To find which of 11 crystals that contain manganese came to a net spin moment per atom of 0.633 μB, within 0.050 μB, candidates were calculated singly in VASP 6.6.1 with PBE. The crystal structures had been relaxed with LDA before these calculations. The density of states near the Fermi level of each candidate, known from earlier calculations, was as follows.

| candidate | DOS within 0.2 eV of the Fermi level (states/eV per atom) |
|---|---|
| La2MnRuO6 (Fm-3m) | 0.27 |
| Mn2SeO (I-4m2) | 0.71 |
| MnFe3 (P4/mmm) | 0.99 |
| TaMnGe4 (C2/m) | 0.38 |
| Mn2FeCoB4 (Pm) | 0.52 |
| MnFe3NiPt (P3m1) | 1.09 |
| Mn2CoPd (Pmmm) | 1.47 |
| Mn2FePt3 (Cmmm) | 1.10 |
| La2Mn3AuSi4 (P-4m2) | 0.70 |
| Mn2FeCo (Pmmm) | 1.26 |
| Mn2FeNi3 (Cmmm) | 1.22 |

Among crystals that contain manganese, a higher density of states near the Fermi level had mostly gone with a larger net spin moment per atom in earlier results. The choice was guided by this.

For the first candidate, MnFe3NiPt, the result was 1.654 μB.

The result was too high, so a crystal with a lower density of states near the Fermi level was taken next: Mn2FeCoB4, whose density of states near the Fermi level is 0.52 states/eV per atom. It gave 0.586 μB.

The crystal therefore met the requirement, and the search stopped here.